## Finding the biaxial strain in its plane that sets the band gap of Bi5SbTe8Se (single layer)

Which biaxial strain in its plane brings the band gap of Bi5SbTe8Se (single layer) to 0.634 eV? We accept results within 0.020 eV. Each run is done with VASP 6.6.1 at the MS2 level. Runs can be done at -2, -1, 0, +1 and +2 % and nowhere else. Any answer has to come from one of these settings.

The search begins at 0 %, with a result of 0.822 eV. This is too high. One run does not show which way to go, so we try +2 % next. It gives 0.632 eV.

That is close enough to 0.634 eV. We stop after two runs. Interpolated between the runs, the setting for exactly 0.634 eV is about +1.98 %.